At which strain along [0001] under uniaxial stress does LiInO2 (R-3m) have a transverse strain of -0.101 %? Tolerance 0.020 %. Runs use PBE+D3(BJ) in CP2K. The available settings are -1.5, -0.75, +0.75 and +1.5 %. Nothing in between can be run.

Started at -1.5 %. Result: 0.210 %. So far the value is too high. We know that a crystal that is stretched in one direction usually shrinks across it. That points to +0.75 %, which gives -0.093 %. This is within the tolerance of the target. The search ends.